I looked for the biaxial strain in the (0001) plane at which AlN (wurtzite) has a minimum direct gap of 5.465 eV, within 0.030 eV. The runs used G0W0@LDA in ABINIT. I didn't relax the structures with the method used here. They had been relaxed with r2SCAN beforehand. We can only run it at 0, +1, +2 and +3 %.

First I tried 0 %. The result was 5.917 eV. The value from the first run was too high, and that run already used an extreme setting. So the search can only go one way. +1 % comes next and gives 5.684 eV. From the last two runs, a linear estimate gives roughly +1.9 %. So I ran +2 %, the nearest setting. That gave 5.452 eV. This lies within the tolerance of the target. The search took three runs.